To find the pressure at which HfO2 (rutile) has a volume per atom of 11.96 Å³ (within 0.03 Å³), I ran a series of MACE-MPA-0+D3(BJ) calculations in MACE 0.3.16. It should be said that the calculations are restricted to 0, 3, 6 and 12 GPa.

At 0 GPa, the calculation gives 12.57 Å³. At this point the result is too high. It is known that pressure lowers the volume per atom, so the search moves to 3 GPa. This gives 12.40 Å³.

Linearly, the target would be reached at about 10.8 GPa. The nearest setting available is 12 GPa, and it yields 11.96 Å³. This lies within the tolerance, so the search ends here.